The task: find the biaxial strain in the (100) plane at which MgWS4 (P2/c) has a band gap of 0.51 eV, give or take 0.01 eV. Each trial is a TASK calculation run in GPAW 26.7.0. Before these calculations, the crystal structures had been relaxed with r2SCAN. For this exercise, a calculation can be done at -4.5, -3, -1.5 and 0 %, but not in between or beyond these values.

The first run, at 0 %, gives 0.30 eV. We began at one end of the range and got a value below the target. The search can only continue in one direction now. Trying -1.5 % gives 0.38 eV. A straight line through the last two runs reaches the target at about -3.9 %. The nearest available setting is -4.5 %, and it gives 0.51 eV. This is within the tolerance, so the search ends here.